# Density of NiS (NiAs type) as a function of biaxial strain in the (11-20) plane

Calculations with PET-OMat-S in UPET locate the biaxial strain in the (11-20) plane that brings the density of NiS (NiAs type) to 5.630 g/cm³, within 0.008 g/cm³. The runs are restricted to -1.2, 0, +1.2 and +2.4 %.

Initially, at 0 %, the value is 5.653 g/cm³.

The value so far is too high. Since stretching a crystal usually lowers its density, the next run uses +1.2 %, which gives 5.614 g/cm³. The search finds no suitable setting. Results for 0 % and +1.2 %, which are neighbours, bracket 5.630 g/cm³ without either falling within the tolerance. Interpolating linearly between them gives about +0.7 %, while the closest actual setting is +1.2 %, at 5.614 g/cm³.